Which of the crystals that contain phosphorus has the wanted minimum optical phonon frequency

This entry searches 13 crystals that contain phosphorus for one whose minimum optical phonon frequency is 33 cm⁻¹ to within 3 cm⁻¹. Candidates are calculated one after another with PET-OMat-S, using UPET 0.3.1. The table below lists the bulk modulus for each candidate, taken from earlier calculations.

```
candidate           bulk modulus (GPa)
AlGa2B2P5 (R3m)                     99
Ga3In2As4P (R3m)                    55
SrTiNi2P2 (R3m)                     94
In4SbAs2P (Pmm2)                    46
Ta2VMoP4 (Pm)                      165
Ta2CrMoP4 (P3m1)                   194
AlGaBiP (Pmm2)                      53
Ga6SbP5 (P3m1)                      66
In2B2SbP3 (Fmm2)                    72
Al2In4Sb3P3 (P3m1)                  49
NiWP2 (P-3m1)                      185
ZnPbSbP (Pmm2)                      45
In4Sb2AsP (R3m)                     42
```

Among crystals that contain phosphorus, a higher bulk modulus has generally gone together with a higher minimum optical phonon frequency in earlier results, which helps to decide which candidate to try.

First to be calculated is Al2In4Sb3P3, which comes out at 27 cm⁻¹. Since the result lies below the target, the next candidate should have a higher bulk modulus. The crystal Ga3In2As4P, with 55 GPa, gives 34 cm⁻¹. This result lies within the tolerance, and the crystal is the one sought.